## The volume per atom of NaNbO3 (P4/mbm) as we varied the biaxial strain in the (110) plane

The question was at which biaxial strain in the (110) plane the volume per atom of NaNbO3 (P4/mbm) would reach 12.00 Å³, within 0.03 Å³, and we answered it with PBE calculations in VASP. Only the settings -1, 0, +1 and +2 % are admissible for the calculations.

The first run, at 0 %, gave 12.20 Å³.

At this point the value was too high. We knew that stretching a crystal usually gives it more volume, so we moved to -1 %, which gave 11.98 Å³.

That landed within the tolerance, which ended the search.